## Locating the strain along [100] under uniaxial stress at which Ta2NbVC4 (Pmm2) reaches a set mean nearest-neighbour distance

Question: at which strain along [100] under uniaxial stress does the mean nearest-neighbour distance of Ta2NbVC4 (Pmm2) reach 2.157 Å, within 0.001 Å? We answer it with calculations using PET-OMAD-S in UPET. The available settings are -2.25, -1.5, -0.75 and 0 %. There are no runs at any other setting.

The first run is at 0 % and gives 2.160 Å.

The value so far is too high. Since stretching a crystal usually moves its atoms apart, the next setting to try is −0.75 %, on the side that this points to. It gives 2.157 Å.

Inside the tolerance. The search finishes after two runs.